Calculations with optB88-vdW, run in CP2K, are used here to find which of 13 crystals that contain gold has a mean nearest-neighbour distance of 2.48 Å, within a tolerance of 0.02 Å, testing one candidate at a time. Each candidate comes with a known mean atomic mass, as listed here.

```
candidate,structure,mean atomic mass (u)
KAuCl4,P2_1/c,63
Na2YAuCl6,Fm-3m,54
ScAu,CsCl type,121
AlAu,P4/nmm,112
Mg3Au,P6_3/mmc,67
GaAuTeS,Fmmm,107
Hf2Au,I4/mmm,185
NaAuTe,P6_3/mmc,116
RbAuCl4,P2_1/c,71
AuBi,NiAs type,203
AuPt2,I4/mmm,196
AgAuPd2Sn,P3m1,127
KAuF4,I4/mcm,52
```

For crystals that contain gold, earlier results suggest a useful rule: where the mean atomic mass is higher, the mean nearest-neighbour distance is mostly larger too. This helps decide which candidate to try. The first candidate is AlAu, whose mean nearest-neighbour distance comes out at 2.58 Å. The result is above the target. Turning to a crystal with a lower mean atomic mass, we pick GaAuTeS (107 u) and get 2.76 Å. With GaAuTeS, the value went the wrong way despite the rule of thumb. Clearly the mean atomic mass is not the only factor, and the search continues. To bring the value down toward the target, we take KAuF4, with a lower mean atomic mass of 52 u. Its result is 2.08 Å. Joining the last two results with a straight line points to a mean atomic mass near 84 u. The closest remaining candidate is RbAuCl4, at 71 u, which yields 2.49 Å. The value now falls within the accepted range around the target, so this is the crystal the search was after.